The task is to find which of 14 crystals that contain iodine has an effective hole mass of 0.28 mₑ, within 0.04 mₑ. For this, the effective hole mass of one candidate after another is calculated with PBE, using GPAW. The crystal structures used here had been relaxed beforehand with a different method, PBEsol.

From earlier calculations, the minimum direct gap is already available for every candidate. These values are shown below.

```
candidate    structure  minimum direct gap (eV)
Cs2Ge2I3Cl3      P-4m2                    0.411
TlBiI4            Cmmm                    0.979
Cs2Pb2I3Br3       Cmmm                    1.324
Zn2AsI            P3m1                    0.347
Ba2MgI2Cl4      I4/mmm                    3.710
Cs2Pb2I3Cl3      P-4m2                    1.500
CsNaPb2I6       P4/mmm                    1.234
TlAsI4            Cmmm                    0.516
LiCuI2          Pmn2_1                    2.060
Cs2SI3Br3          R3m                    1.107
Cs2SeI3Br3         R3m                    1.343
Cu4I3Cl             Cm                    0.668
Cu2AuI3           P3m1                    0.628
TlSbI4            Cmmm                    0.662
```

The choice of candidates can be guided by earlier results for crystals that contain iodine. In those, the effective hole mass was mostly larger when the minimum direct gap was larger.

The first candidate is TlSbI4, for which an effective hole mass of 0.34 mₑ is obtained.

The result lies above the target. For this reason TlAsI4 is taken next, as its minimum direct gap is smaller (0.516 eV). A value of 0.27 mₑ is obtained.

The crystal that was sought has thus been found.